Biaxial strain in the (100) plane needed for a chosen mean nearest-neighbour distance in GaPb2SbO6 (P4/mmm)

At which biaxial strain in the (100) plane does the mean nearest-neighbour distance of GaPb2SbO6 (P4/mmm) reach 2.1206 Å, within 0.0010 Å? We answer this with PBE calculations in the unnamed code. We can only run the calculations at -2, -1, 0, +1 and +2 %.

The first run, at 0 %, gives 2.1328 Å. So far the result is too high. We know that stretching a crystal usually moves its atoms apart. This points to −1 %, which gives 2.1209 Å. This lies within the tolerance of the target. The search took two runs.